The transverse speed of sound of crystals of space group I-4 and the search for a match

Among 12 crystals of space group I-4, we seek one whose transverse speed of sound is 2.1 km/s, within 0.1 km/s. Calculations with r2SCAN in the unnamed plane-wave code check the candidates one at a time. Here are the candidates with their mean atomic mass, which is already known.

| candidate | mean atomic mass (u) |
|---|---|
| MgGaInTe4 | 103 |
| BeSO4 | 18 |
| BPO4 | 18 |
| InPS4 | 46 |
| BeTeO4 | 33 |
| ZrHfGe2O8 | 45 |
| Ga2CdO4 | 45 |
| ZnAlInSe4 | 75 |
| Zn2SiGeAs4 | 66 |
| CaMgGaAgSe4 | 70 |
| GaPO4 | 27 |
| BeSeO4 | 25 |

Among crystals of space group I-4, a higher mean atomic mass mostly goes with a lower transverse speed of sound, according to earlier results. The search uses this to pick the next candidate.

First up is BeSeO4, with a transverse speed of sound of 3.0 km/s.

The result is above the target. We turn to a crystal with a higher mean atomic mass: ZrHfGe2O8, at 45 u. Its result is 3.7 km/s.

This goes the wrong way. ZrHfGe2O8 did not follow the trend, which shows that the mean atomic mass alone does not decide. We continue. To bring the value down, we need a higher mean atomic mass. ZnAlInSe4 has 75 u and gives 2.2 km/s.

This is the crystal the search was looking for.